The question is at which biaxial strain in its plane the band gap of GaIn3Te4 (single layer) reaches 1.07 eV, within 0.04 eV. We answer it with HSE06@PBE calculations in GPAW. We used structures already relaxed with PBE and did not relax them again. Only 0, +1.5, +3 and +4.5 % are possible settings for a run here.

Run one, at 0 %: 1.85 eV. The first run used an end of the available range and gave a value above the target. Only settings on one side remain, so +3 % is run next. It gives 1.32 eV. The linear estimate from the last two runs is about +4.4 %. The nearest setting we can use is +4.5 %: 1.07 eV. That is within the tolerance, so the search stops here.

Laid out in one table, in the order they were done, the runs look like this:

```
strain (%)  band gap (eV)
0                    1.85
3                    1.32
4.5                  1.07
```